The share of Al replaced by Ga that gives AlF3 (ReO3 type) a chosen static permittivity

For AlF3 (ReO3 type), the static permittivity depends on share of Al replaced by Ga. The aim is a value of 5.94, within 0.09. The calculations are done with PBEsol in VASP. The settings at which a calculation may be performed are restricted to 0, 33.3, 66.7 and 100 %.

At 100 %, the first run yields 6.56.

The first run used a setting at one end of the range. Its result was too high. Only settings on one side remain. The next run uses 66.7 %. It gives 5.93.

The value is close enough to the target. No further runs are needed.

An interpolation between the runs gives a setting of about 67.2 % for exactly 5.94.